**WMoSe2S2 (single layer): band gap against biaxial strain in its plane**

Goal: the biaxial strain in its plane where WMoSe2S2 (single layer)'s band gap comes to 1.35 eV, within 0.03 eV. Calculations are done with PBE+rVV10L in VASP. All structures had been relaxed with PBE first. That is a different method from the one used here. Runs are possible only at 0, +0.8, +1.6 and +3.2 %.

First run: 0 %. Result: 1.62 eV.

The first run sat at an end of the range. Its value was too high. So only the settings on one side are left. We try +1.6 % next and get 1.36 eV.

That is close enough. The search took two runs.